The aim was to find the biaxial strain in the (110) plane for which Sr2TiNbO6 (P4/mmm) has a volume per atom of 12.983 Å³, to a tolerance of 0.020 Å³. Calculations were carried out with MACE-MPA-0 in MACE. Runs are available at -2.4, -1.6, -0.8 and 0 % and at no other settings.

The search started at -2.4 %, where the value obtained was 12.625 Å³. It is known that stretching a crystal usually gives it more volume. With the current value too low, the search moved to -1.6 %, where the result was 12.746 Å³.

A straight line through the last two points reaches the target at about -0.03 %. The nearest available setting is 0 %, which gave 12.991 Å³. With this value inside the tolerance, the search was concluded.

For reference, the runs described above are summarised below in chronological order.

| strain (%) | volume per atom (Å³) |
|---|---|
| -2.4 | 12.625 |
| -1.6 | 12.746 |
| 0 | 12.991 |